**A screen of crystals of four elements by effective electron mass**

Here the question is which of 13 crystals of four elements gives an effective electron mass of 0.58 mₑ. A deviation of 0.02 mₑ is allowed. The effective electron mass is calculated candidate by candidate, using PBE+D3(BJ) in SIESTA.

Earlier calculations give the minimum direct gap of each candidate. The table lists them.

\begin{tabular}{lrr}
\hline
candidate & structure & minimum direct gap (eV) \\
\hline
KSr2AsBr2 & P-6m2 & 0.82 \\
MgZn3Te2S2 & P3m1 & 0.62 \\
RbNaCl2O8 & R3m & 4.53 \\
AlAgSi2N4 & I-4 & 2.78 \\
Ga4Te2SeS & P3m1 & 0.40 \\
Ga5InAs5P & Cm & 0.32 \\
Cs2InAgCl6 & Fm-3m & 0.98 \\
K2MgH2F2 & I4/mmm & 4.88 \\
La4MgHgSe8 & I-4 & 0.83 \\
MgZnGe2O6 & R3 & 2.75 \\
InBSbP & R3m & 0.77 \\
MgZn3TeS3 & P3m1 & 0.45 \\
KPb2PCl2 & P-6m2 & 0.67 \\
\hline
\end{tabular}

Earlier results for crystals of four elements show a trend. Those with a larger minimum direct gap mostly have a larger effective electron mass. This guides the choice.

The search begins with MgZn3Te2S2. The effective electron mass is 0.14 mₑ.

This lies below the target. A larger minimum direct gap should help. RbNaCl2O8 is taken next, with a minimum direct gap of 4.53 eV. The result is 0.59 mₑ.

This crystal meets the target of 0.58 mₑ. The search is complete.